At which strain along [010] under uniaxial stress does Si2GeO6 (C222) reach a volume per atom of 14.99 Å³, within 0.01 Å³? We answer this with CHGNet 0.3.0 calculations in the chgnet package. The available settings are 0, +1, +2 and +3 %, and runs are limited to these.

The first run, at 0 %, gives 14.90 Å³. The value so far is too low. Since stretching a crystal usually gives it more volume, the next run uses +1 %, which gives 14.95 Å³. A straight line through the last two runs reaches the target at about +1.8 %. The nearest available setting is +2 %, which gives 15.00 Å³. Since this falls within the tolerance, no further run is needed.